Starting from 8 crystals that contain carbon, candidates were calculated one by one with SCAN in GPAW to find one with a formation energy of -0.739 eV/atom, within 0.020 eV/atom. The mean nearest-neighbour distance of each candidate was known from earlier calculations and is listed below.

```
candidate	structure	mean nearest-neighbour distance (Å)
ZrC	zinc blende	2.196
HfSiC2	R3m	1.965
NbC	rock salt	2.234
SiC	zinc blende	1.888
TaC	rock salt	2.223
Y3TlC	Pm-3m	2.647
HfC	zinc blende	2.168
SnC	zinc blende	2.182
```

The choice of the next candidate was guided by earlier results for crystals that contain carbon: in these, a larger mean nearest-neighbour distance was mostly found together with a lower formation energy.

NbC was taken as the first candidate. Its formation energy was -0.651 eV/atom.

The value exceeded the target, so the search moved to a larger mean nearest-neighbour distance, taking Y3TlC (2.647 Å). It gave -0.750 eV/atom.

The value was within the tolerance, so this crystal was taken as the result of the search.